**Which biaxial strain in the (001) plane gives TiWO5 (Amm2) the wanted volume per atom**

This search looks for the biaxial strain in the (001) plane that gives TiWO5 (Amm2) a volume per atom of 13.67 Å³, within 0.04 Å³. Each run is a calculation with PET-OMat-S in UPET. The calculations could be run only at 0, +1.2, +2.4 and +3.6 %.

The first run, at 0 %, gives 13.44 Å³.

The value stands too low at this point. Because stretching a crystal usually gives it more volume, the right move is clear. The search goes to +1.2 %. There it finds 13.67 Å³. That counts as a match for 13.67 Å³. The search stops after two runs.